Aim: the biaxial strain in the (0001) plane that brings the band gap of SiC (P6_3mc) to 2.157 eV, within 0.010 eV. Method: PBE+D2 in Quantum ESPRESSO. The crystal structures were relaxed beforehand with PBE. My calculations are restricted to the settings -3, -2, -1 and 0 %, so I cannot evaluate any value in between.

At 0 %, the first calculation yields 2.228 eV. -1 % is my second choice: the first run sat at one end of the available settings and returned a value that was too high, so the remaining options all lie on one side. The run with -1 % gives 2.153 eV. With this the target is met, and I close the search after two runs. Interpolated between the runs, the value of exactly 2.157 eV lies at about -0.95 %.